### Tuning the volume per atom of Mo4SiGe7 (Pm) through the biaxial strain in the (001) plane

The question for Mo4SiGe7 (Pm) is this: at which biaxial strain in the (001) plane does its volume per atom come to 15.982 Å³, within 0.020 Å³? Calculations with rev-vdW-DF2 in CP2K will tell us. In answering this, we are restricted to the settings at which a run can be made, namely -0.5, 0, +0.5 and +1 %.

Our first run is made at 0 % and returns 16.049 Å³.

To correct a value that is too high, we use the fact that stretching a crystal usually gives it more volume. It points to -0.5 % as the next setting, for which we find 15.931 Å³. The target of 15.982 Å³ falls between the results for -0.5 % and 0 %, two adjacent settings, and neither is close enough to count. We therefore report the closer one, -0.5 %, with 15.931 Å³, and note that a linear estimate puts the target at about -0.28 %.